This search goes through 14 crystals that contain sulfur to find one with a density of 2.32 g/cm³, within 0.10 g/cm³. Candidates are calculated one by one with PET-OMat-S, using UPET 0.3.1. For every candidate, the mean atomic mass is already known. It is listed in the table below.

| candidate | mean atomic mass (u) |
|---|---|
| Mg5HgS6 (P3m1) | 42.87 |
| LiGa2CuS4 (Aem2) | 42.27 |
| Ti2SeS (Pmc2_1) | 51.69 |
| ZnHgS2 (P6_3mc) | 82.52 |
| CdCu2SnSe3S (Cm) | 78.40 |
| Zn4CdSeS4 (R3m) | 58.11 |
| Zn7CdTe2S6 (P3m1) | 63.60 |
| GaIn2S3 (Immm) | 65.92 |
| Cd2HgS3 (I-4m2) | 86.93 |
| KCrP2S7 (C2) | 34.31 |
| In2Cu2SeS3 (C2) | 66.49 |
| Mg2Zn2SeS3 (Pmm2) | 44.32 |
| GaGeBiS4 (I-4m2) | 68.51 |
| Mg3Hg3SeS5 (P3m1) | 76.16 |

The choice is guided by earlier results for crystals that contain sulfur. In these, the crystals with a higher mean atomic mass mostly also have a higher density.

Starting with CdCu2SnSe3S, we obtain 5.34 g/cm³. To lower the result, we choose a lower mean atomic mass. The candidate KCrP2S7 (34.31 u) gives 2.27 g/cm³. This matches the target of 2.32 g/cm³ within the tolerance, so this crystal is the one we are looking for.